The target is a maximum atomic spin moment of 0.086 μB for ReMoSeS3 (P3m1), within 0.040 μB. The corresponding pressure is located by a sequence of rev-vdW-DF2 calculations in VASP. Calculations can be carried out only at 0, 2, 4 and 6 GPa.

The search begins at 0 GPa, where the value is 0.351 μB. The search began at an extreme of the available settings. The value obtained there was too high, which leaves only settings on one side. Of these, 2 GPa is taken next and gives 0.290 μB. The last step was in the correct direction but too small. A further step to 4 GPa yields 0.212 μB. The straight line through the two most recent results meets the target at roughly 7.2 GPa. At 6 GPa, the nearest setting that can be used, the calculation gives 0.000 μB. No available setting meets the tolerance. The neighbouring settings 4 GPa and 6 GPa bracket the target of 0.086 μB, and of these 6 GPa comes closest, with 0.000 μB. Interpolating linearly between them gives an estimate of about 5.2 GPa.

The following table collects all runs described above, in chronological order.

| pressure (GPa) | max. spin moment of an atom (μB) |
|---|---|
| 0 | 0.351 |
| 2 | 0.290 |
| 4 | 0.212 |
| 6 | 0.000 |